## Tuning the lattice parameter b of TaMo5 (Cmmm) by share of Mo replaced by Pb

This workflow looks for the share of Mo replaced by Pb that brings the lattice parameter b of TaMo5 (Cmmm) to 13.649 Å, allowing a deviation of 0.007 Å, and answers the question with PBE calculations in CP2K. Runs are possible only at the following settings: 0, 5, 10 and 20 %.

Starting at 20 %, the workflow obtains 13.670 Å. With the starting setting at the edge of what is available and its result above the target, the search can only proceed in one direction. It moves to 5 %, where the calculation returns 13.615 Å.

A straight line through the last two runs reaches the target at about 14.3 %. The nearest available setting is 10 %, which gives 13.649 Å. The value is close enough to the target, and the workflow ends the search at this point.